At what biaxial strain in the (0001) plane does the density of states near the Fermi level of ZrReTeS3 (P3m1) reach 0.621 states/eV per atom, to within 0.010 states/eV per atom? Calculations with r2SCAN in VASP 6.6.1 answer the question. The structures used here come from an earlier relaxation with PBE+D3(BJ), a different method from the one used for the values. The choice is limited, as the calculations can be carried out only at -1.2, 0, +1.2 and +2.4 %.

At 0 %, the starting point, the result is 0.798 states/eV per atom. That is too high, and a single run does not show which way to go, so a second is made at +1.2 %. It gives 0.704 states/eV per atom.

The linear estimate from the two latest runs is about +2.3 %. Running at +2.4 %, the nearest possible setting, gives 0.624 states/eV per atom. Close enough to the target of 0.621 states/eV per atom, that result ends the search.